## A crystal with the target effective hole mass among crystals of three elements

This entry records a search among 15 crystals of three elements for an effective hole mass of 3.440 mₑ, within 0.100 mₑ. I run r2SCAN in the unnamed plane-wave code for one candidate at a time.

From earlier calculations I already have the minimum direct gap for every candidate, listed below.

```
candidate         structure  minimum direct gap (eV)
Bi2SeO2              I4/mmm                    1.783
Y3NbO7                 Cmcm                    3.422
In3AsP2               I-4m2                    0.682
ScGa3C3            P6_3/mmc                    1.825
TiSiC2                P-4m2                    0.820
Si4GeC5                P3m1                    3.410
In4AsP3                 R3m                    0.676
GaIn6P7                  R3                    1.164
GaAlP2                 P3m1                    1.978
TaAgO3     cubic perovskite                    2.668
LuIn3C3            P6_3/mmc                    0.482
GaAlAs2                P3m1                    1.298
SrCaF4               P4/mmm                    7.627
Rb2PtCl6              Fm-3m                    2.142
ScIn3C3            P6_3/mmc                    0.616
```

The choice is guided by earlier results for crystals of three elements, where a larger minimum direct gap has mostly come with a larger effective hole mass.

The first candidate is GaAlAs2, and its effective hole mass comes out as 0.221 mₑ.

That is too low, so I take a crystal with a larger minimum direct gap: SrCaF4, with 7.627 eV. It gives 3.443 mₑ.

This is the crystal I was looking for.